Sought: a crystal among 11 crystals of three elements with a quasiparticle mass enhancement of 1.079, to within 0.030. Calculations use PBEsol+DMFT in w2dynamics, one candidate after another. The structures used here had earlier been relaxed with r2SCAN. The calculations assume a paramagnet at 600 K.

Earlier calculations give the maximum lasting d-shell moment of each candidate, as listed below.

```
candidate	max. lasting moment of a d shell (μB)
ZrInNi4 (F-43m)	0.09
HfV3N4 (Pm-3m)	0.89
TaNbN2 (P-3m1)	0.06
Ti2Co3Pt3 (R-3m)	0.49
ZrNb3C4 (Cmmm)	0.06
Ti4C3O (Cmmm)	0.07
ZnCuS2 (P3m1)	0.01
NbRuO4 (Pmn2_1)	0.35
Cr4AlGa (P4/nmm)	0.30
MgNi2Te3 (P6_322)	0.23
Ti2TaW5 (I4/mmm)	0.13
```

Within crystals of three elements, maximum lasting d-shell moment and quasiparticle mass enhancement mostly rise together in earlier results, with a larger maximum lasting d-shell moment giving a larger quasiparticle mass enhancement. This guides which candidate comes next.

The search starts with ZnCuS2, which gives 1.002.

That lies below the target. Choosing a larger maximum lasting d-shell moment leads to TaNbN2, at 0.06 μB, which gives 1.060.

This crystal is the one that was looked for, so the search ends here.